Using PW91 in GPAW, we calculate the electron affinity of 10 films with (100) faces one at a time until one reaches 4.19 eV, within 0.10 eV. The geometries were taken from an earlier relaxation with PBE.

Earlier calculations provide the band gap for all of the candidates, summarised in the table that follows.

| candidate | crystal structure | film | band gap (eV) |
|---|---|---|---|
| GaAlN2(100) | Pca2_1 | 13.7 Å | 2.143 |
| ZrO2(100) | P4_2/nmc | 9.1 Å | 2.876 |
| HfO2(100) | P4_2/nmc | 21.6 Å | 3.752 |
| Pb3TeSe2(100) | Immm | 8.9 Å | 0.868 |
| GaInAsP(100) | Pmn2_1 | 8.3 Å | 1.230 |
| Ga5AsP4(100) | Imm2 | 7.9 Å | 1.282 |
| Al3Ga2As2P3(100) | Imm2 | 5.9 Å | 0.473 |
| Cu3I2Br(100) | Imm2 | 6.3 Å | 1.647 |
| TiSiO4(100) | Cmmm | 15.7 Å | 0.937 |
| SiGeO4(100) | Cmmm | 9.2 Å | 2.318 |

For films with (100) faces, earlier results indicate that the electron affinity is mostly smaller where the band gap is larger. This relation helps in choosing which candidate to try.

Starting with SiGeO4(100), we obtain an electron affinity of 5.54 eV. Since the value is too high, we move to a crystal with a larger band gap, namely HfO2(100) at 3.752 eV. Its result is 2.25 eV. A straight line through the last two results puts the target at a band gap of about 2.906 eV. Among the remaining candidates, ZrO2(100) comes nearest, at 2.876 eV, and it gives 2.26 eV. After three runs, the search closes without finding the crystal it was looking for. Judging from the results and the guiding rule, that crystal should have a band gap somewhere between 2.318 eV and 2.876 eV, yet no remaining candidate lies in this interval. The nearest value obtained was 5.54 eV, for SiGeO4(100).